Searching films that contain gallium for a given ionisation energy

Which of 10 films that contain gallium has an ionisation energy of 4.0 eV, within 0.1 eV? The ionisation energy was calculated for one candidate at a time with PBEsol in GPAW. For each candidate, the mean nearest-neighbour distance has already been calculated. These values are collected below.

\begin{tabular}{lrrr}
\hline
candidate & crystal structure & film & mean nearest-neighbour distance (Å) \\
\hline
GaCuS2(110) & I-42d & 9.4 Å & 2.25 \\
Ga2AsCl(100) & Pmn2\_1 & 4.0 Å & 2.42 \\
LiGaS2(100) & Pmn2\_1 & 13.3 Å & 2.26 \\
CaGaAgSb2(11-20) & P3m1 & 9.1 Å & 2.76 \\
GaAgTe2(110) & I-42d & 8.9 Å & 2.62 \\
Al2GaSb2As(100) & Imm2 & 6.4 Å & 2.52 \\
GaAs(10-10) & wurtzite & 6.9 Å & 2.42 \\
AlGaInAs3(010) & Cm & 8.2 Å & 2.48 \\
AlGa2As3(010) & Cmc2\_1 & 3.5 Å & 2.42 \\
Ga2Se3(0001) & R-3c & 8.8 Å & 2.56 \\
\hline
\end{tabular}

In earlier results for films that contain gallium, crystals with a larger mean nearest-neighbour distance have mostly shown a lower ionisation energy. This observation is used to choose among the candidates.

Starting with LiGaS2(100), the result is 6.0 eV. The value lies above the target. CaGaAgSb2(11-20), whose mean nearest-neighbour distance is larger at 2.76 Å, is therefore calculated next and gives 4.0 eV. This is the crystal that was looked for, and the search concludes after two runs.